Question: which biaxial strain in the (010) plane brings the minimum direct gap of Na6LiAgS4 (C2/m) to 2.655 eV, within 0.010 eV? We use PBE calculations in SIESTA to find out. We did not relax the structures with the same method. The relaxation was done before, with PBEsol. Only the settings -2, -1, 0, +1 and +2 % can be used for the runs.

First we calculate at 0 %. This gives 2.718 eV. Too high. With only one run, the direction is unknown. So we try −2 % next and get 2.832 eV. A straight line through the last two points crosses the target near +1.1 %. The closest setting we can run is +1 %. It gives 2.652 eV. We are close enough to 2.655 eV now, so we stop. In total we made three runs.